## Looking through crystals of space group P3m1 for the target Young's modulus

We go through 9 crystals of space group P3m1 one at a time, computing the Young's modulus with rVV10 in the unnamed code, until one lands within 0.80 GPa of 40.54 GPa.

Earlier calculations give the mean nearest-neighbour distance for each candidate, listed in the table below.

```
candidate,mean nearest-neighbour distance (Å)
Si4Se7S,2.458
PTeI,2.847
GeSnSeS3,2.581
Bi5SbTe7Se2,3.107
TiSnSe2S2,2.587
AsTeI,2.941
TaW3Se2S6,2.478
InGe2BiS5,2.650
Re4Te5S3,2.591
```

For crystals of space group P3m1, earlier results link a larger mean nearest-neighbour distance to a lower Young's modulus in most cases. That guides which candidate comes next. Re4Te5S3 goes first, with a Young's modulus of 45.45 GPa. We need a lower value and turn to PTeI, with a larger mean nearest-neighbour distance of 2.847 Å. It returns 43.79 GPa. Above target, so a larger mean nearest-neighbour distance is next: AsTeI (2.941 Å) gives 40.35 GPa. That matches 40.54 GPa, and the search ends with this crystal after three runs.